This example shows how to search for the pressure that brings the lattice parameter a of HgCdSe2 (P3m1) to 4.3318 Å, within 0.0050 Å. Each run is a rev-vdW-DF2 calculation in CP2K 2026.2. Runs are possible at 0, 1, 2, 3 and 4 GPa, and at no other settings in between or beyond these.

Our first calculation is at 0 GPa. The result is 4.4033 Å. At the moment the value is too high. It helps to recall that pressure usually shortens the lattice parameters. Following this, we choose 1 GPa, and the result is 4.3713 Å. Using a linear estimate based on the last two runs, the target should lie at about 2.2 GPa. We try 2 GPa, the nearest available setting, which gives 4.3420 Å. We moved in the right direction, but not by enough. The next run is further on, at 4 GPa, and gives 4.2899 Å. With the target bracketed by 2 GPa and 4 GPa, the next setting is 3 GPa, which gives 4.3150 Å. Between the neighbouring settings 2 GPa and 3 GPa, the result passes the target of 4.3318 Å, yet neither lands within the tolerance. The search therefore ends without a match. The nearest result is 4.3420 Å, for 2 GPa, and interpolating in a straight line puts the target at about 2.4 GPa.

To sum up, the following table gathers the runs described so far, listed in the order in which they were done.

| pressure (GPa) | a (Å) |
|---|---|
| 0 | 4.4033 |
| 1 | 4.3713 |
| 2 | 4.3420 |
| 4 | 4.2899 |
| 3 | 4.3150 |